The target is an ionisation energy of 5.3 eV, within 0.1 eV. The candidates are 9 films with (001) faces. They are calculated one after the other with PBEsol in VASP.

The band gap of every candidate has been calculated before. These values appear in the table.

```
candidate	crystal structure	film	band gap (eV)
CsTlCl2(001)	–	14 Å, Tl at the surface	3.423
AlN(001)	rock salt	6.1 Å	3.272
MgZn2O3(001)	Immm	13.5 Å	0.876
SnPb2S3(001)	Immm	12.4 Å	0.593
BaCuO2(001)	Cmcm	8.0 Å	0.615
In2O3(001)	C2/c	7.9 Å	1.403
Zn3W3Se4O8(001)	–	7 Å, Se at the surface	0.344
ZrGeO4(001)	I4_1/a	13.2 Å	3.885
Al2Si2O7(001)	–	9 Å, Al at the surface	4.750
```

We rely on a trend seen in films with (001) faces. There, the ionisation energy is mostly higher when the band gap is larger. The trend applies only to films with (001) faces.

The search begins with BaCuO2(001). The result is 3.7 eV. Since the result is too low, the next choice is AlN(001), with a larger band gap of 3.272 eV. The calculation gives 4.9 eV. A linear estimate from the last two results points to a band gap of about 4.158 eV. The closest candidate left is ZrGeO4(001), with 3.885 eV. Its result is 7.6 eV. The last two results, joined by a straight line, suggest a band gap of about 3.363 eV. Next is CsTlCl2(001), whose band gap of 3.423 eV comes nearest. It gives 6.2 eV. The range from 3.272 eV to 3.423 eV is where the wanted band gap should lie. That range follows from the results so far and the rule that guided the search. It contains no untried candidate. The closest result was 4.9 eV, for AlN(001). The search ends here without a match.